# The biaxial strain in the (0001) plane required for a target minimum direct gap in LiScS2 (P3m1)

To locate the biaxial strain in the (0001) plane that brings the minimum direct gap of LiScS2 (P3m1) to 1.664 eV (tolerance 0.020 eV), we carried out a series of vdW-DF calculations with SIESTA. Structural relaxation had been carried out beforehand using PBE+D3(BJ). Calculations are available only at the following settings: -1, 0, +1 and +2 %.

The search started at +1 % with a result of 1.513 eV. The value falls short of the target. To establish the direction of change, a second calculation was performed at 0 %, yielding 1.370 eV. From a linear estimate based on the last two runs, the target should be reached near +2.1 %. The run at +2 %, the nearest available setting, gives 1.652 eV. The result is within the tolerance, so no further runs were required.

For reference, all calculations are collected below in the sequence in which they were carried out.

| strain (%) | minimum direct gap (eV) |
|---|---|
| 1 | 1.513 |
| 0 | 1.370 |
| 2 | 1.652 |